We look for the biaxial strain in the (001) plane at which the density of Th3Al2 (P4/mbm) equals 9.10 g/cm³, allowing a tolerance of 0.02 g/cm³. The answer comes from calculations with r2SCAN in the unnamed plane-wave code. Calculations are available only at the following settings: -1.5, 0, +1.5 and +3 %.

Run one is made at 0 %. It gives 9.04 g/cm³. The value so far is too low. Since stretching a crystal usually lowers its density, the next setting to try is -1.5 %, which gives 9.11 g/cm³. This is close enough to 9.10 g/cm³ to stop, after two runs in total. For reference, interpolating between the runs gives about -1.29 % as the setting for exactly 9.10 g/cm³.